The goal is a minimum direct gap of 0.505 eV for Zn2CdSeS2 (P3m1), with a tolerance of 0.010 eV. We vary the biaxial strain in the (0001) plane and calculate each case with PBEsol in GPAW. The available settings are limited to -2.4, -1.2, 0, +1.2 and +2.4 %. Other settings cannot be computed.

At 0 %, the starting point, the value comes out as 0.636 eV. Too high. Since one run gives no direction, the next run is at +2.4 %, and it yields 0.705 eV. The direction was wrong. A run on the opposite side, at -1.2 %, gives 0.582 eV. Following the straight line through the last two runs leads to about -3.5 %. So the next run is at -2.4 %, which yields 0.509 eV. This is within the tolerance of the target, so the search ends after four runs.